Using UPET 0.3.1 with PET-MAD-S 1.6+D3(BJ), we search for the share of Te replaced by Se at which the lattice parameter a of Bi2Te2S (R-3m) comes to 7.1833 Å within 0.0100 Å. Runs can be carried out at 0, 25, 50, 75 and 100 % but not in between or beyond these settings.

Our first run is at 50 % and gives 7.2316 Å. Since the result is too high and the direction is not yet known, a second run at 75 % is needed. It yields 7.1847 Å. That is within the tolerance, so the search stops here.